Among 9 crystals of space group Pmm2, a crystal with a bulk modulus of 335.7 GPa (tolerance 10.0 GPa) is sought. Each candidate is calculated separately with PBEsol in the unnamed plane-wave code. For each candidate, the mean nearest-neighbour distance from earlier calculations is as follows.

```
candidate    mean nearest-neighbour distance (Å)
TaMoC2                                     2.201
In6Sb3AsP2                                 2.675
Ga6Sb3AsP2                                 2.493
Mg3Cd3SeS5                                 2.626
WMoN2                                      2.163
Ga2In2Sb3As                                2.644
Ti2WMoSi4                                  2.598
Hg4SeS3                                    2.557
TaW2MoC4                                   2.179
```

For crystals of space group Pmm2, earlier results indicate that mean nearest-neighbour distance and bulk modulus mostly move in opposite directions: a larger mean nearest-neighbour distance goes with a lower bulk modulus. This relation is used to select candidates. The first candidate is Mg3Cd3SeS5. Its bulk modulus is 78.5 GPa. To raise the result, TaMoC2 is chosen, whose mean nearest-neighbour distance is smaller (2.201 Å). Its value is 338.3 GPa. This crystal meets the criterion, which concludes the search.